This section searches for the biaxial strain in the (001) plane at which Si3Sn9O16 (C222) has a minimum direct gap of 1.713 eV, within 0.050 eV. The runs use r2SCAN in the unnamed code. Results are available for -3, -1.5, 0, +1.5 and +3 %, and nowhere in between.

A first calculation at 0 % yields 1.553 eV.
One run cannot show the direction, and this one came out too low. The next run, at +1.5 %, gives 1.808 eV.
Although the target of 1.713 eV lies between the results for 0 % and +1.5 %, no available setting reaches it within the tolerance. These two settings are neighbours. The closest result belongs to +1.5 %, at 1.808 eV, and interpolating linearly gives about +0.9 % for the target.